How the biaxial strain in its plane can bring ZrNCl (single layer) to a wanted minimum direct gap

This part of the report searches for the biaxial strain in its plane that gives ZrNCl (single layer) a minimum direct gap of 1.98 eV, within 0.02 eV, based on calculations with revPBE in GPAW. The geometries were not relaxed as part of these calculations, but had been relaxed beforehand with PBEsol. Only the settings -2.4, -1.2, 0, +1.2 and +2.4 % were available for the runs.

A first run was made at 0 % and gave 1.87 eV. As the value so far is too low and one run gives no direction, a second calculation at −2.4 % was carried out, with the result 2.10 eV. A linear estimate from the last two runs puts the target near −1.1 %, so I chose the nearest available setting, −1.2 %, where the result is 1.98 eV. This value is sufficiently close to the target, and so no further runs were needed.

The table below lists all of the runs described above, in the order in which they were carried out.

```
strain (%)  minimum direct gap (eV)
0                              1.87
−2.4                           2.10
−1.2                           1.98
```